The target is a volume per atom of 11.83 Å³ for NiSi (Pnma), with a tolerance of 0.03 Å³. We vary the pressure and calculate each setting with SevenNet-l3i5 in SevenNet 0.13.0. We can run the calculation at 0, 3, 6 and 12 GPa, and at no other setting.

The search begins at 0 GPa, with a result of 12.19 Å³. The result so far is too high, and pressure lowers the volume per atom. On that basis the search continues with 3 GPa, which returns 12.00 Å³. A straight line through the last two runs reaches the target at about 5.7 GPa. The nearest available setting is 6 GPa, which gives 11.82 Å³. This meets the target of 11.83 Å³ within the tolerance, so no further runs are needed.